Which biaxial strain in the (11-20) plane gives Ba2ZrTiS6 (P-3m1) the wanted volume per atom

The aim was to find the biaxial strain in the (11-20) plane at which the volume per atom of Ba2ZrTiS6 (P-3m1) reached 23.171 Å³, within 0.060 Å³. Calculations with rev-vdW-DF2 in CP2K 2026.2 were used. Runs were possible only at -3.6, -2.4, -1.2 and 0 %.

A first calculation at 0 % returned 24.337 Å³. The value so far was too high. Since stretching a crystal usually gives it more volume, the next run used −2.4 %, which gave 23.524 Å³. A straight line through the two latest runs gave about −3.4 % for the target, so the next run was at −3.6 %, the closest available. It gave 23.154 Å³. The result fell inside the tolerance, so no further runs were made. The search took three runs.

All runs described above are listed below in the order in which they were made.

\begin{tabular}{lr}
\hline
strain (\%) & volume per atom (Å³) \\
\hline
0 & 24.337 \\
-2.4 & 23.524 \\
-3.6 & 23.154 \\
\hline
\end{tabular}